Finding the pressure that gives Si4GeC3 (P3m1) its target density

Task for Si4GeC3 (P3m1): tune the pressure until the density hits 3.648 g/cm³, within 0.010 g/cm³. All runs use rev-vdW-DF2 in VASP. We can run the calculations only at 0, 1.5, 3 and 4.5 GPa.

Starting point 0 GPa. Result: 3.426 g/cm³. The current value is too low. Because pressure raises the density, the search continues with 1.5 GPa and gets 3.495 g/cm³. Drawing a straight line through the last two points puts the target near 4.8 GPa. At 4.5 GPa, the nearest option, we obtain 3.646 g/cm³. This meets the target of 3.648 g/cm³, so no further runs are needed.